## Step by step: screening sheets that contain sulfur for their electron affinity

Here we search 8 sheets that contain sulfur for one with an electron affinity of 4.124 eV, with a tolerance of 0.060 eV. Each step is an HSE06 calculation in VASP 6.6.1 for a single candidate. The geometry of each crystal comes from an earlier relaxation with r2SCAN, a separate method.

Before we start, it helps to look at the band gap of each candidate, which is known from earlier calculations.

| candidate | band gap (eV) |
|---|---|
| Hf2SeS3 | 1.82 |
| GeSnSe2S2 | 1.16 |
| Hf3SnSe2S6 | 0.90 |
| WMoTe3S | 1.44 |
| Pt2SnTe2Se2S2 | 1.93 |
| W3Se4S2 | 2.10 |
| Zr2HfTiS8 | 1.66 |
| W2MoS6 | 2.12 |

Earlier results for sheets that contain sulfur show that those with a larger band gap mostly have a smaller electron affinity. We can use this to guide our choice. First up is W3Se4S2, for which we obtain 3.577 eV. The result is below the target. Following the rule of thumb, we move to a smaller band gap and choose Hf2SeS3 (1.82 eV), which gives 4.795 eV. If the band gap and the result were linked by a straight line, the target would sit at about 1.97 eV. We choose Pt2SnTe2Se2S2, whose band gap of 1.93 eV is closest, and get 4.154 eV. This is within the tolerance of the target, so this crystal is the one we were looking for.